We're looking through 9 crystals of space group P3m1 that contain chlorine for a density of 8.355 g/cm³, with a tolerance of 0.300 g/cm³. The density of each candidate is calculated with PBE in VASP 6.6.1 as we go. What we have to start with is the mean atomic mass of each one:

```json
[
  {"candidate": "SmTa3Cl2", "mean atomic mass (u)": 127},
  {"candidate": "WCl3F2", "mean atomic mass (u)": 55},
  {"candidate": "PtICl", "mean atomic mass (u)": 119},
  {"candidate": "Tl3ICl2", "mean atomic mass (u)": 135},
  {"candidate": "Si3Cl2", "mean atomic mass (u)": 31},
  {"candidate": "WCl", "mean atomic mass (u)": 110},
  {"candidate": "Si2Cl", "mean atomic mass (u)": 31},
  {"candidate": "Y2SiClF", "mean atomic mass (u)": 52},
  {"candidate": "CaAlBrCl3", "mean atomic mass (u)": 42}
]
```

Going by earlier results for crystals of space group P3m1 that contain chlorine, those whose mean atomic mass is higher mostly have a density that is higher. That steers the next pick.

The search opens with Si3Cl2, with a density of 2.023 g/cm³. The result lies below the target. The next candidate therefore has a higher mean atomic mass, namely SmTa3Cl2 at 127 u, and gives 9.470 g/cm³. From a straight line through the last two results, we'd want a mean atomic mass around 113 u. That points to WCl (110 u), with a result of 8.395 g/cm³. So this is the crystal we were looking for.